Which of the films with (11-20) faces comes closest to the wanted electron affinity

The goal is an electron affinity of 3.3 eV, within 0.1 eV, among 13 films with (11-20) faces. The candidates are calculated one by one with WC in GPAW. These calculations start from structures that had already been relaxed with PBE. The table below collects the band gap for every candidate, taken from earlier calculations.

| candidate | crystal structure | film | band gap (eV) |
|---|---|---|---|
| Ga2SbAs(11-20) | R3m | 8.5 Å | 0.805 |
| SnPb2SeS2(11-20) | P3m1 | 8.5 Å | 1.010 |
| Pb2TeS(11-20) | R-3m | 8.9 Å | 1.169 |
| GaP(11-20) | wurtzite | 3.9 Å | 1.979 |
| LiTaO3(11-20) | R3c | 10.4 Å | 3.399 |
| GaIn2SbP2(11-20) | P3m1 | 6.4 Å | 0.495 |
| GaAuTeS(11-20) | R3m | 8.5 Å | 1.107 |
| LiNbO3(11-20) | R3c | 10.4 Å | 3.104 |
| CsRbH2(11-20) | R-3m | 8.8 Å | 2.212 |
| CdSiN2(11-20) | R3m | 9.5 Å | 0.333 |
| LiYNCl(11-20) | R3m | 7.0 Å | 1.998 |
| GaInSbAs(11-20) | R3m | 4.4 Å | 1.328 |
| In2AsP(11-20) | P3m1 | 8.6 Å | 1.237 |

To pick candidates, we rely on what earlier results for films with (11-20) faces show: those with a larger band gap mostly have a smaller electron affinity.

1. Starting with In2AsP(11-20), the electron affinity is 4.0 eV.
2. That is too high, so a crystal with a larger band gap is next: GaP(11-20), whose band gap is 1.979 eV. It gives 3.7 eV.
3. Drawing a straight line through the two latest results suggests a band gap of roughly 2.968 eV. The closest remaining crystal is LiNbO3(11-20), at 3.104 eV, which yields 3.6 eV.
4. The target lies below this value. The next crystal should have a larger band gap, and LiTaO3(11-20), at 3.399 eV, is chosen. Its result is 3.3 eV.

This crystal therefore fulfils the search, which ends after four runs.